Finding the thickness of a film with (001) faces at which Ga2O3 (C2/m) reaches a target surface energy

At what thickness of a film with (001) faces is the surface energy of Ga2O3 (C2/m) 1.070 J/m², to within 0.020 J/m²? We find out with LDA calculations in the unnamed code. Runs are possible only at 5.6, 11.2, 16.8 and 22.3 Å.

Starting at 11.2 Å, the calculation returns 1.440 J/m². This exceeds the target, but one result cannot say which way to move. A second run at 22.3 Å gives 1.465 J/m². Moving this way takes us away from the target. At 5.6 Å, on the opposite side, we get 1.064 J/m². This lies within the tolerance, so the search ends after three runs.